# Finding the biaxial strain in the (010) plane that gives Sc2PBr2Cl (Pmmm) a chosen strain normal to the plane

Goal: a strain normal to the plane of 0.60 % for Sc2PBr2Cl (Pmmm), within 0.06 %, by choosing the biaxial strain in the (010) plane. Method: PBE, run in CP2K. Runs are available only at -2, -1, +1 and +2 %.

We begin at +2 %. The result is −0.53 %. At this point the value is too low. A known fact helps here: a crystal that is stretched in a plane usually gets thinner across it. It points the search toward +1 %. The value for +1 % is −0.27 %. The last two runs define a straight line. That line hits the target at roughly −2.3 %. The run at −2 %, the nearest setting, gives 0.57 %. That result is close enough to the target of 0.60 %. The search stops here.